r2SCAN calculations in the unnamed code are used to find the biaxial strain in the (001) plane at which NaSrIn3P4 (P-43m) has a density of 3.842 g/cm³, to within 0.007 g/cm³. The available settings are 0, +1, +2 and +3 %, and no runs can be made at other values.

Initial setting 0 % gives 3.857 g/cm³. The last result is too high, and stretching a crystal usually lowers its density. The next run therefore uses +2 % and gives 3.785 g/cm³. Runs at 0 % and +2 % enclose the target. The run at +1 % in between gives 3.821 g/cm³. Result of the search: no suitable setting. The neighbouring settings 0 % and +1 % give results on either side of 3.842 g/cm³, both outside the tolerance. 0 % comes closest, with 3.857 g/cm³. On a straight line between the two results, 3.842 g/cm³ is reached at about +0.4 %.